The task is to find the biaxial strain in the (001) plane at which the band gap of SrFe2P4O14 (P-1) reaches 1.410 eV, to within 0.010 eV. Calculations with rSCAN in VASP are used to answer it. Before these calculations, all structures had been relaxed using PBEsol. The settings that can be calculated are -3, -1.5, 0, +1.5 and +3 %. Values in between cannot be run.

We began at 0 %, which gives 1.540 eV. Too high, and the direction is not yet known, so a second point was taken at -3 %, giving 1.407 eV. That lies within tolerance, and no further runs are needed. By interpolation between the runs, the value would be exactly 1.410 eV at roughly -2.93 %.